### Search among crystals of space group P3m1 for a target density

Among 12 crystals of space group P3m1, a crystal with a density of 4.271 g/cm³, within 0.100 g/cm³, is sought. Each density comes from a PBE calculation in CP2K, done one candidate after another. For every candidate, the mean atomic mass is known in advance:

```json
[
  {"candidate": "LiYSeO", "mean atomic mass (u)": 47.7},
  {"candidate": "GaInSbAs", "mean atomic mass (u)": 95.3},
  {"candidate": "Al6CoNiRu", "mean atomic mass (u)": 42.3},
  {"candidate": "Si3Sn2C", "mean atomic mass (u)": 55.6},
  {"candidate": "Zn3Te2Se", "mean atomic mass (u)": 88.4},
  {"candidate": "BaSrPt2AsP", "mean atomic mass (u)": 120.2},
  {"candidate": "Si2GeSn", "mean atomic mass (u)": 61.9},
  {"candidate": "HfCdSbN", "mean atomic mass (u)": 106.7},
  {"candidate": "TiSi3C4", "mean atomic mass (u)": 22.5},
  {"candidate": "Ge5C", "mean atomic mass (u)": 62.5},
  {"candidate": "ZrSi4C5", "mean atomic mass (u)": 26.4},
  {"candidate": "Al2InAs3", "mean atomic mass (u)": 65.6}
]
```

Guiding the choice here is a trend from earlier results for crystals of space group P3m1, in which a higher mean atomic mass mostly comes with a higher density.

For the first candidate, Si2GeSn, the result is 4.101 g/cm³. Since the result is too low, Al2InAs3 is chosen for its higher mean atomic mass (65.6 u). It gives 4.248 g/cm³. This is within the tolerance of the target, so this crystal is the one sought.